Which of the crystals that contain silicon has the wanted minimum direct gap

Question: which of 13 crystals that contain silicon has a minimum direct gap of 1.42 eV, within 0.20 eV? Minimum direct gap was calculated one candidate at a time with LDA in GPAW. Earlier calculations give the following volumes per atom for the candidates:

| candidate | structure | volume per atom (Å³) |
|---|---|---|
| WSiO5 | I4mm | 14.41 |
| TiSiN2O | Cc | 13.86 |
| SiSn | R-3m | 26.05 |
| ScTaSi2O8 | I-4m2 | 10.13 |
| Si3H | P-3m1 | 17.22 |
| SiGe3 | P-4m2 | 21.60 |
| SiGe3 | C2/m | 21.60 |
| SiSnC2 | P3m1 | 12.77 |
| SiGe3 | P6_3mc | 21.55 |
| CrSi2 | P6_222 | 11.40 |
| SiO2 | Pa-3 | 7.27 |
| Si2GeO6 | C2 | 12.46 |
| MgZnSi2O6 | R3 | 8.70 |

In crystals that contain silicon, the volume per atom and minimum direct gap have mostly moved in opposite directions in earlier results: a larger volume per atom, a smaller minimum direct gap. That is used to pick the next candidate.

First candidate: Si2GeO6, with a minimum direct gap of 4.79 eV. Since the value is too high, a larger volume per atom is needed. SiGe3 (P-4m2), with 21.60 Å³, gives 0.55 eV. From a straight-line estimate the target should lie at a volume per atom of about 19.72 Å³. Next is SiGe3 (P6_3mc) (21.55 Å³), giving 0.17 eV. For SiGe3 (P6_3mc) the value moved away from the target. The tendency with volume per atom does not hold here. Since the value is too low, a smaller volume per atom is needed. Si3H, with 17.22 Å³, gives 1.28 eV. That is close enough to 1.42 eV to be within the tolerance, so this crystal is the one sought.